**Solution: the pressure needed for a given density of Li3Sb (Fm-3m)**

Problem: find the pressure for which the density of Li3Sb (Fm-3m) is 3.501 g/cm³, within 0.020 g/cm³. Method: calculations with r2SCAN, carried out in GPAW. Calculations can only be carried out at the following settings: 0, 1.5, 3 and 4.5 GPa.

The search begins with a run at 0 GPa, which gives 3.352 g/cm³. It is known that pressure raises the density. Since the value so far is too low, this points the search toward 3 GPa, and that setting gives 3.623 g/cm³. A linear estimate based on the last two runs gives about 1.6 GPa. Running at the nearest setting, 1.5 GPa, yields 3.494 g/cm³. This meets the target of 3.501 g/cm³ within the tolerance, and the search ends.

The table below lists every run described above, in the order in which it was made.

```
pressure (GPa)  density (g/cm³)
0                         3.352
3                         3.623
1.5                       3.494
```